For GaAs (zinc blende), the biaxial strain in the (001) plane giving a band gap of 1.000 eV within 0.010 eV is located with r2SCAN calculations in GPAW. Only -1.2, 0, +1.2 and +2.4 % are supported as settings for new runs.

At 0 %, a value of 0.961 eV is obtained. The value is too low. To find which way to go, a run at +2.4 % is made, giving 0.568 eV. This moved away from the target, so the next run is made at −1.2 % on the other side, yielding 1.025 eV. The search ends without a match. The results for −1.2 % and 0 %, which are adjacent settings, bracket 1.000 eV, yet both fall outside the tolerance. −1.2 % comes closest, at 1.025 eV. Linear interpolation places the target at roughly −0.7 %.